# Screening crystals that contain aluminium for a target minimum direct gap

We sought, among 11 crystals that contain aluminium, a crystal with a minimum direct gap of 1.3 eV to within 0.2 eV. Candidates were calculated one after another with r2SCAN using the unnamed plane-wave code.

For each candidate, the mean nearest-neighbour distance is already available from earlier calculations and is given in the table below.

<table>
<tr><th>candidate</th><th>structure</th><th>mean nearest-neighbour distance (Å)</th></tr>
<tr><td>AlGaCu2Se2S2</td><td>C2</td><td>2.3163</td></tr>
<tr><td>AlIn5As2P4</td><td>P3m1</td><td>2.4362</td></tr>
<tr><td>ScAlCu2O4</td><td>P-3m1</td><td>1.8825</td></tr>
<tr><td>Al2O3</td><td>C2/m</td><td>1.7858</td></tr>
<tr><td>Al2In3N5</td><td>I-4m2</td><td>2.0348</td></tr>
<tr><td>Y3AlO6</td><td>R3</td><td>2.0339</td></tr>
<tr><td>AlInAs2</td><td>I-42d</td><td>2.5056</td></tr>
<tr><td>LaAlO3</td><td>cubic perovskite</td><td>2.0503</td></tr>
<tr><td>AlGa4As3P2</td><td>I-4m2</td><td>2.4059</td></tr>
<tr><td>AlGa6N7</td><td>C2/m</td><td>2.0775</td></tr>
<tr><td>AlInO3</td><td>R-3c</td><td>1.9405</td></tr>
</table>

For crystals that contain aluminium, earlier results indicate that the minimum direct gap is mostly smaller where the mean nearest-neighbour distance is larger. The search made use of this relation. The first candidate, Y3AlO6, gives a minimum direct gap of 5.3 eV. The value lies above the target. The next candidate, AlInAs2, has a larger mean nearest-neighbour distance of 2.5056 Å and gives 1.3 eV. This crystal thus satisfies the target of 1.3 eV within the tolerance and is the one sought.